The problem is to find the strain along [11-20] under uniaxial stress at which the density of TiS (NiAs type) reaches 4.538 g/cm³, within 0.005 g/cm³. Calculations with vdW-DF-C09 in SIESTA are used to answer it. Runs may be carried out at -1.5, 0, +1.5 and +3 %, and at no other settings.

A first calculation at -1.5 % gives a value of 4.604 g/cm³. Because stretching a crystal usually lowers its density, a result that is too high tells us on which side of the current setting to look. The next run uses 0 % and yields 4.572 g/cm³. A linear estimate from the last two results places the target near +1.6 %. We therefore run at +1.5 %, the nearest setting available, and obtain 4.541 g/cm³. The result is within the tolerance, so the target of 4.538 g/cm³ is met and no further runs are needed.